The aim of this search is to find which of 12 crystals of space group R3 that contain oxygen has a band gap of 5.183 eV, within 0.200 eV. The band gap is calculated with PBEsol in the unnamed plane-wave code for one candidate at a time.

Earlier calculations provide the formation energy of each candidate, and the table below summarises them.

| candidate | formation energy (eV/atom) |
|---|---|
| ScAl3O6 | -3.186 |
| Li2TaNbO6 | -2.695 |
| MgCdGeSnO6 | -1.792 |
| MgZnSi2O6 | -2.542 |
| MgZnGe2O6 | -1.939 |
| Ti2MnFeO6 | -2.335 |
| MgZnSn2O6 | -1.873 |
| AlIn3O6 | -1.954 |
| CaMgSn2O6 | -2.241 |
| Sc2FeCoO6 | -2.297 |
| Lu3Ga4InO12 | -2.379 |
| ScAlGa2O6 | -2.610 |

Earlier results suggest a useful rule for crystals of space group R3 that contain oxygen: where the formation energy is higher, the band gap is mostly smaller. The search followed this rule in choosing candidates.

1. As a starting point, MgZnSi2O6 is calculated, giving a band gap of 4.570 eV.
2. With the result too low, ScAlGa2O6 is chosen next for its lower formation energy of -2.610 eV/atom. It gives 3.958 eV.
3. For ScAlGa2O6, the value moved away from the target rather than towards it. The formation energy therefore does not determine the outcome on its own, and the search goes on. Since the result lies below the target, the next candidate should have a lower formation energy. This is Li2TaNbO6, with -2.695 eV/atom, and its calculation gives 3.538 eV.
4. With Li2TaNbO6, the result moved in the direction opposite to the one suggested by the formation energy. The rule of thumb is thus only approximate, and the search proceeds. Since the result lies below the target, the next candidate should have a lower formation energy. This is ScAl3O6, with -3.186 eV/atom, and its calculation gives 5.175 eV.

The result agrees with the target of 5.183 eV within the tolerance, and the search among the crystals ends here.